At which strain along [010] under uniaxial stress does the volume per atom of VWSn2S8 (C2/m) come to 21.440 Å³, within 0.010 Å³? Calculations with PET-OMAD-S, run in UPET, are used to answer this. The available settings are limited to -0.75, 0, +0.75 and +1.5 %.

A first run at +0.75 % gives 21.507 Å³.

So far the result is too high. It is known that stretching a crystal usually gives it more volume. The next setting was therefore -0.75 %, which gave 21.370 Å³.

A straight line through the last two runs reaches the target at about +0.02 %. The nearest available setting, 0 %, gives 21.444 Å³.

The target of 21.440 Å³ is met within the tolerance. The search is complete after three runs.